For YScGaN3 (Imm2), the question is at which pressure the lattice parameter a reaches 3.169 Å, within 0.004 Å. Calculations with SevenNet-l3i5 in SevenNet answer it one run at a time. It helps to keep in mind that the calculations cover just 0, 5, 10 and 15 GPa, and nothing beyond these settings.

At 0 GPa, the starting point, the result is 3.221 Å.

With the current result too high, physics offers a clear hint: pressure usually shortens the lattice parameters. Following that hint, the search moves to 5 GPa, which gives 3.195 Å.

The last two points, joined by a straight line, suggest about 10.0 GPa. So the next run is at 10 GPa, the nearest setting, with a result of 3.171 Å.

The target of 3.169 Å has now been reached closely enough, and the search finishes after three runs.